In this section I try to find which of 8 crystals that contain molybdenum has a formation energy of -0.4616 eV/atom to within 0.0080 eV/atom, calculating the formation energy of one candidate after another with vdW-DF3-opt1 in Quantum ESPRESSO. The mean nearest-neighbour distance of each candidate is already known from earlier calculations and is listed in the table below.

| candidate | mean nearest-neighbour distance (Å) |
|---|---|
| InMo3 (P4/mmm) | 2.7416 |
| Ta5Mo3 (P4/mmm) | 2.7566 |
| MoSiGe (P3_212) | 2.6049 |
| Nb5Mo3 (P4/mmm) | 2.7618 |
| Mo3SiGe5 (C2) | 2.6148 |
| MoSi2 (P6_222) | 2.5663 |
| Mo3Si4Ge2 (C2) | 2.5774 |
| MoGe2 (P6_222) | 2.6432 |

Among crystals that contain molybdenum, previous results suggest that when the mean nearest-neighbour distance is larger, the formation energy is mostly higher too, so this relation was used to select candidates.

Starting with Nb5Mo3, the formation energy comes out as -0.1130 eV/atom. Since the result is too high, I chose a crystal with a smaller mean nearest-neighbour distance next, namely Mo3SiGe5 (2.6148 Å), and it gives -0.1597 eV/atom. The value is above the target, so the search moves to a candidate with a smaller mean nearest-neighbour distance. This is MoSi2, whose mean nearest-neighbour distance is 2.5663 Å, and it gives -0.4592 eV/atom. That is within the tolerance, which identifies this crystal as the one being searched for.